## Selecting from crystals of two elements a crystal with a wanted minimum direct gap

Among 12 crystals of two elements, we seek a minimum direct gap of 0.911 eV, within 0.100 eV. Each trial is one BLYP calculation in Quantum ESPRESSO 7.5. Before these calculations, the crystal structures were relaxed with PBE. The candidates, with their known mean atomic mass:

| candidate | structure | mean atomic mass (u) |
|---|---|---|
| HgTe | P3_221 | 164.09 |
| ZrO2 | P4_2/nmc | 41.07 |
| SiGe | I-4m2 | 50.36 |
| GaN | zinc blende | 41.87 |
| Si4Sn | R-3m | 46.21 |
| SiC | R3m | 20.05 |
| SiC | zinc blende | 20.05 |
| WO3 | P4/ncc | 57.96 |
| Rb2O | R-3m | 62.31 |
| SiC | wurtzite | 20.05 |
| ZrO2 | Pca2_1 | 41.07 |
| SiC | P6_3mc | 20.05 |

For crystals of two elements, earlier results show that those with a higher mean atomic mass mostly have a smaller minimum direct gap, so the choice follows mean atomic mass.

First, SiC (R3m). Its minimum direct gap comes out as 3.382 eV. The result is above the target, so we move to a higher mean atomic mass and take Rb2O, at 62.31 u. Result: 0.567 eV. Linear estimate from the last two results: a mean atomic mass of about 57.15 u. The closest remaining candidate is WO3, at 57.96 u. It gives 0.847 eV. Its value matches 0.911 eV within the tolerance, so this is the crystal looked for.